In this example, runs with PBEsol in SIESTA 5.4.2 are made at different settings of biaxial strain in the (110) plane until the density of BaSnO3 (cubic perovskite) lies within 0.02 g/cm³ of 6.79 g/cm³. Only the settings -2.4, -1.2, 0, +1.2 and +2.4 % can be computed.

We begin at 0 %, which yields 7.04 g/cm³.

The current value is too high, and stretching a crystal usually lowers its density. Accordingly, +2.4 % is chosen next. It gives 6.80 g/cm³.

This agrees with the target of 6.79 g/cm³ to within the tolerance, which ends the search after two runs.